## Selecting among crystals of space group I4/mmm by their densities

I ask which of 10 crystals of space group I4/mmm has a density of 8.723 g/cm³, within 0.200 g/cm³, and calculate the density one candidate at a time with PBEsol in the unnamed plane-wave code. For guidance, the table below gives the known mean atomic mass of each candidate.

| candidate | mean atomic mass (u) |
|---|---|
| Nb | 92.91 |
| Ga3Sb | 82.73 |
| KFe2As2 | 60.13 |
| InSb | 118.29 |
| TaSi3 | 66.30 |
| WSi2 | 80.00 |
| As | 74.92 |
| Ti4O3 | 34.21 |
| Mo | 95.95 |
| BaMn2As2 | 79.41 |

Among crystals of space group I4/mmm, a higher mean atomic mass has mostly gone with a higher density in earlier results, and I rely on this to choose among the candidates. I begin with As and find a density of 6.583 g/cm³. Since the value is too low, the next candidate should have a higher mean atomic mass. I take Mo (95.95 u), which yields 10.273 g/cm³. From a linear estimate based on the last two results, I expect the target near a mean atomic mass of 87.12 u. The nearest remaining candidate is Ga3Sb, at 82.73 u, which yields 6.666 g/cm³. A straight line through the last two results puts the target at a mean atomic mass of about 90.27 u. Of the remaining candidates, Nb (92.91 u) comes closest and gives 8.644 g/cm³. I therefore take this crystal as the one I was looking for, since its result meets the target within the tolerance. In total I made four runs.